### Shear strain between [110] and [001] as a control on the mean nearest-neighbour distance of Mo (bcc)

We ask at which shear strain between [110] and [001] the mean nearest-neighbour distance of Mo (bcc) reaches 2.682 Å, within 0.001 Å, and answer this with PBEsol calculations in the unnamed plane-wave code. It should be kept in mind that the calculations were restricted to 0, +0.75, +1.5 and +2.25 %.

Starting at 0 %, the result is 2.711 Å.

Starting from an end setting, the search obtained a value above the target, so only settings on the opposite side remain under consideration. Of these, +0.75 % is taken next and gives 2.701 Å.

A linear estimate from the last two results places the target near +2.18 %. We therefore run at +2.25 %, the closest available setting, and obtain 2.682 Å.

With the result now inside the tolerance, the search ends. It required three runs in all.